**Finding a target formation energy among crystals of four elements**

We search 11 crystals of four elements for one whose formation energy equals −0.4587 eV/atom within 0.0900 eV/atom. Each candidate requires a calculation with PBEsol, carried out in VASP.

The table below lists the volume per atom of every candidate, taken from earlier calculations.

| candidate | volume per atom (Å³) |
|---|---|
| Y2Sc2Ga3N7 (Imm2) | 11.45 |
| AlAgTe2O8 (P2/c) | 11.62 |
| GaIn2Sb2As (C2/m) | 24.41 |
| MgZn9Sn2O12 (P31m) | 12.81 |
| CsLiMoS4 (F-43m) | 39.48 |
| Zr2HfSnO8 (Amm2) | 11.16 |
| TaNbW2Se8 (Pm) | 20.14 |
| Al2InAsP2 (Imm2) | 22.78 |
| ZnSn4Te4Se (R3m) | 28.43 |
| Li2CdSiO4 (Pmn2_1) | 11.01 |
| In4B2Sb3P3 (P3m1) | 24.20 |

The choice is guided by earlier results for crystals of four elements, which show that those with a larger volume per atom mostly have a higher formation energy.

The search opens with In4B2Sb3P3. Its formation energy is 0.1311 eV/atom. Too high. We move to a smaller volume per atom and take TaNbW2Se8, whose volume per atom is 20.14 Å³. The result is −0.4255 eV/atom. The result falls within the tolerance, and the search among the crystals stops here after two runs.